The task: find among 11 point defects in crystals that contain oxygen one whose defect formation energy is 4.0 eV, within 0.5 eV. I worked through the candidates one at a time with PBEsol in Quantum ESPRESSO.

Here is the outward shift of the neighbours of each candidate, as found in earlier calculations.

```
candidate  crystal structure                                                                  defect  mean outward shift of neighbours (Å)
ZrHf3O8                P-42m                              O vacancy (10-fold site), cell of 23 atoms                                   0.0
Zr3HfO8                P-42m                              Zr vacancy (site 1 of 2), cell of 23 atoms                                   0.1
La2SO2                  C2/m  O vacancy, +1.2% biaxial strain in the (10-10) plane, cell of 29 atoms                                   0.1
CaMgO4                P2_1/c                                            Ca vacancy, cell of 23 atoms                                   0.3
SiGeO4                C222_1                               O vacancy (site 2 of 2), cell of 23 atoms                                  -0.3
NaVO2                   R-3m    O vacancy, +1.5% biaxial strain in the (001) plane, cell of 35 atoms                                  -0.1
ZrHf2TiO8                 Pm                              Hf vacancy (site 1 of 2), cell of 23 atoms                                   0.1
Ca6SeSO4               P-3m1                      Ca vacancy (next to 3 O and 3 S), cell of 35 atoms                                   0.1
LiTi2O4               spinel                                            Li vacancy, cell of 27 atoms                                   0.0
CsP2H5O8                 P-1                               O vacancy (site 7 of 8), cell of 31 atoms                                  -1.1
SiO2                  P6_322                               O vacancy (site 2 of 2), cell of 35 atoms                                  -0.4
```

For point defects in crystals that contain oxygen, earlier results show a clear tendency: a larger outward shift of the neighbours mostly comes with a higher defect formation energy. I let this guide the choice.

The first candidate is the Hf vacancy in ZrHf2TiO8, and its defect formation energy comes out as 15.7 eV. The value is too high, so the next candidate has a smaller outward shift of the neighbours: the O vacancy in CsP2H5O8, at -1.1 Å, giving 3.7 eV. This crystal fits the target of 4.0 eV, and I stopped there after two runs.